The question here is what biaxial strain in the (001) plane brings the effective electron mass of CaCu2O4 (I4_1/a) to 2.174 mₑ, within 0.030 mₑ. Runs with r2SCAN in VASP are used to find it. The data set contains runs for -4.5, -3, -1.5 and 0 %, and for no other settings.

The search starts at 0 %, where the result is 2.708 mₑ. The first run used a setting at one end of the available range, and its value came out too high. Only settings on one side of it remain, so the next run uses -3 %. It gives 2.357 mₑ. Drawing a straight line through the last two results puts the target near -4.6 %. The closest setting that can be used is -4.5 %, and it gives 2.188 mₑ. This is within the tolerance, and the search ends after three runs.

All runs from this section appear in the table that follows, listed in the order they were made.

```
strain (%)	electron mass (mₑ)
0	2.708
-3	2.357
-4.5	2.188
```